We look among 9 films that contain arsenic for one with an electron affinity of 3.81 eV, to within 0.02 eV. Each candidate is calculated separately with HSEsol in the unnamed code. The structures used here were first relaxed with PBEsol. The tabulated values were then calculated on those fixed structures.

Earlier calculations give the following values of band gap for the candidates:

```
candidate	crystal structure	film	band gap (eV)
Ga4Sb2AsP(11-20)	–	8 Å, P at the surface	1.353
Ga5As3P2(11-20)	R3m	7.9 Å	1.625
GaIn2Sb2As(010)	Imm2	13.3 Å	0.553
Ga4InAs5(11-20)	R3m	8.1 Å	1.567
Ga2In3As2P3(11-20)	R3m	8.2 Å	1.749
Ga4Sb2AsN(11-20)	–	8 Å, N at the surface	0.647
Al3InSb3As(11-20)	R3m	4.3 Å	1.363
AlInSbAs(11-20)	P3m1	13.0 Å	1.390
Ga2InAs3(100)	Imm2	10.2 Å	1.422
```

We rely on a trend seen earlier for films that contain arsenic: where the band gap is larger, the electron affinity is mostly smaller. This helps decide which candidate comes next.

1. We start with GaIn2Sb2As(010). It gives 4.24 eV.
2. To bring the value down toward the target, we try a larger band gap. Ga4Sb2AsP(11-20), at 1.353 eV, gives 3.86 eV.
3. According to a straight line through the two most recent results, the target corresponds to a band gap of about 1.458 eV. The candidate closest to this value is Ga2InAs3(100), with 1.422 eV, and it produces 3.89 eV.
4. The result for Ga2InAs3(100) moved away from the target, against the rule of thumb, so band gap is not all that counts. The search continues. Since the value is too high, the next choice is Ga4InAs5(11-20), whose band gap of 1.567 eV is larger. It yields 3.81 eV.

This crystal falls within the tolerance of the target, so the search ends with it.